# Crystals that contain boron screened by volume per atom

Starting from 11 crystals that contain boron, candidates were calculated one by one with LAK in VASP 6.6.1 to find one with a volume per atom of 11.34 Å³, within 0.30 Å³.

The mean atomic mass was available for all candidates before the search and is shown in the following table.

```
candidate	mean atomic mass (u)
B6O (R-3m)	11.55
Al2GaB3N6 (P3m1)	20.01
In3BAs2P2 (Pmm2)	70.88
Ga3B2SbAs3N3 (P31m)	51.61
PtB (NiAs type)	102.95
VB2 (P6/mmm)	24.19
BAs (wurtzite)	42.87
In3BN4 (R-3m)	51.41
ZrHfB2 (P4/mmm)	72.83
AlB2 (P6/mmm)	16.20
NbB2 (P6/mmm)	38.18
```

In earlier results for crystals that contain boron, those with a higher mean atomic mass mostly also had a larger volume per atom, and this trend guided the search. AlB2 was taken as the first candidate. Its volume per atom was 8.40 Å³. Being too low, this pointed to a crystal with a higher mean atomic mass. The choice was NbB2, with 38.18 u, and it gave 9.54 Å³. The straight line through the two latest results met the target at a mean atomic mass of about 72.89 u, and ZrHfB2, at 72.83 u, was the nearest candidate left. It gave 14.73 Å³. From the last two results, a straight line pointed to a mean atomic mass of about 50.20 u. The remaining crystal closest to this was In3BN4, with 51.41 u. Its result was 11.16 Å³. This crystal met the target of 11.34 Å³ and was therefore the one sought.